Target: a band gap of 1.13 eV within 0.06 eV. Candidates: 11 crystals that contain indium. Calculations: r2SCAN+D4, the unnamed code, one at a time.

Already available for all candidates is the mean atomic mass:

```
candidate           mean atomic mass (u)
GaInCu2O4 (P-6m2)                     47
InCuSe2 (P6_3/mmc)                    84
GaIn2P3 (P3m1)                        65
InP (wurtzite)                        73
In4TeSe2S (Pm)                        97
GaIn2Sb3 (P3m1)                      111
In2PN (Pmn2_1)                        69
Al2GaInO6 (R3)                        33
InCuBr4 (P2/m)                        83
InAg2BS4 (I-4)                        59
In2SeS (R3m)                          85
```

Among crystals that contain indium, a higher mean atomic mass has mostly gone with a smaller band gap in earlier results. The choice of candidate follows this trend.

First, InCuBr4. Result: 0.68 eV.

Too low, so a crystal with a lower mean atomic mass is next: InP, with mean atomic mass 73 u. It gives 1.16 eV.

The target is 1.13 eV, and this crystal meets it. Total: two runs.